Among 16 crystals that contain tantalum, one with a formation energy of -0.3349 eV/atom to within 0.0400 eV/atom is sought. Each candidate in turn is calculated with PET-OMAD-S in UPET 0.3.1.

Previous calculations provide the volume per atom for all candidates.

```
candidate    structure  volume per atom (Å³)
TaWC2             P3m1                  13.2
TaV4Mo           F-43m                  14.2
TaNbRuN3          Amm2                  10.4
TaNb2Al7Cu          Cm                  15.6
Ta2CdMo        Heusler                  17.3
ZrTaW2N4          R-3m                  10.5
HfTa2Nb2C5         P-1                  11.2
TaPt2W5          P-4m2                  15.7
TaNb3Bi4          Pmm2                  22.4
ZrTa3Si2Ge2       Fmmm                  16.5
Zr2TiTaSi8        Amm2                  15.2
TaSi2           I4/mmm                  14.4
Ta2VC3            Immm                  10.3
ZrTaN2           P-3m1                  11.4
TiTaNb2Al8          Cm                  15.8
Ta2Nb        CdI2 type                  17.6
```

The choice of candidates rests on earlier results for crystals that contain tantalum: in these, a larger volume per atom usually comes with a higher formation energy. First, ZrTaN2 is calculated. Its formation energy comes out as -1.3493 eV/atom. This is too low, so a crystal with a larger volume per atom comes next: Ta2Nb, with a volume per atom of 17.6 Å³. It gives -0.0062 eV/atom. A linear estimate from the last two results places the target near a volume per atom of 16.1 Å³. The closest remaining candidate is TiTaNb2Al8, at 15.8 Å³, which yields -0.3479 eV/atom. This crystal is therefore the one sought, and the search ends.